# Data for CoPtSeO (R3m): volume per atom against strain along [1-100] under uniaxial stress

Calculations with PBE in GPAW 26.7.0 were used to determine the strain along [1-100] under uniaxial stress at which the volume per atom of CoPtSeO (R3m) reaches 14.35 Å³, within 0.01 Å³. No settings other than 0, +0.75, +1.5 and +2.25 % were considered in the calculations.

A first run is made at 0 %. It gives 14.26 Å³.

The next run used +1.5 %, which gave 14.35 Å³. This setting was chosen on the side indicated by physics, since stretching a crystal usually gives it more volume and the preceding value was too low.

This value lies within the tolerance, so the search was concluded after two runs.